On the share of Bi replaced by Sb needed for a given volume per atom in AlWBi (I4mm)

For AlWBi (I4mm), the aim is a volume per atom of 17.8 Å³, within 0.1 Å³, and the share of Bi replaced by Sb needed for it is sought through calculations with PBE in VASP 6.6.1. Runs could be performed at 0, 25, 50, 75 and 100 % and at no other settings.

To begin with, a run at 100 % gives 17.4 Å³.

With the first run placed at the extreme end of the range and its result too low, the search could only move in one direction. 75 % was therefore tried next, giving 17.8 Å³.

That result is within the tolerance, and no further runs were needed.